**Looking among crystals of space group Cm for a set density**

Of 11 crystals of space group Cm, one is sought whose density is 10.3 g/cm³, within 0.2 g/cm³. Runs use r2SCAN in the unnamed code, one candidate after another. Each candidate's mean atomic mass is known beforehand. The values are as follows.

\begin{tabular}{lr}
\hline
candidate & mean atomic mass (u) \\
\hline
ScAl2InO6 & 31.0 \\
Ga6Sb4AsP & 84.3 \\
Sc3AlInN5 & 34.7 \\
Ga2AsP & 61.3 \\
YAlGaN3 & 37.9 \\
TaAg3Pt & 139.9 \\
CdCu2SnSe3S & 78.4 \\
Ga4SbAs3 & 78.2 \\
In3Ag3TeSe5 & 99.2 \\
GaB5Sb5As & 67.3 \\
AlGa2In3As2P4 & 65.4 \\
\hline
\end{tabular}

In earlier results for crystals of space group Cm, the density was mostly higher where the mean atomic mass was higher. This rule, limited to crystals of space group Cm, informs the selection.

For AlGa2In3As2P4, the first candidate, the density is 4.6 g/cm³.

Since the value is too low, TaAg3Pt is chosen for its higher mean atomic mass of 139.9 u. Its result is 13.9 g/cm³.

Linear estimate from the last two results: a mean atomic mass of about 111.1 u. The closest remaining candidate is In3Ag3TeSe5, at 99.2 u. It gives 7.0 g/cm³.

The search ended without a match. The results so far and the rule guiding the search put the mean atomic mass of the wanted crystal between 99.2 u and 139.9 u. No untried candidate falls in that range. The closest result was that of In3Ag3TeSe5, at 7.0 g/cm³.